The goal is to find which of 12 crystals that contain selenium has a minimum direct gap of 0.93 eV, within 0.09 eV. The minimum direct gap is calculated with PBEsol in VASP 6.6.1, one candidate at a time.

Each candidate has a known mean atomic mass. These values are given below.

```
candidate	mean atomic mass (u)
Cd2Pb3Se5 (C2/m)	124.13
In2CdSe4 (P-42m)	93.99
LiSe2C (P2_1/c)	44.22
CaIn2Se4 (Aem2)	83.66
Na5AlSe2S2 (P2_1)	36.40
Mg5SeS4 (Cm)	32.87
Zn3Cd3Te5Se (Cm)	104.20
Pb2SeS (P2/m)	131.36
NaAgB2Se4 (I422)	58.55
Pb4Te3Se (P4/mmm)	161.32
MgZn5Se3S3 (P3m1)	57.02
AlAgSe2 (P6_3/mmc)	73.20
```

The choice of candidate follows earlier results. For crystals that contain selenium, the minimum direct gap mostly falls as the mean atomic mass rises.

The search begins with Pb4Te3Se. Its minimum direct gap is 0.24 eV. This is too low. The next choice is Cd2Pb3Se5, which has a lower mean atomic mass of 124.13 u. Its result is 0.99 eV. The target of 0.93 eV is met within the tolerance. The search over crystals took two runs.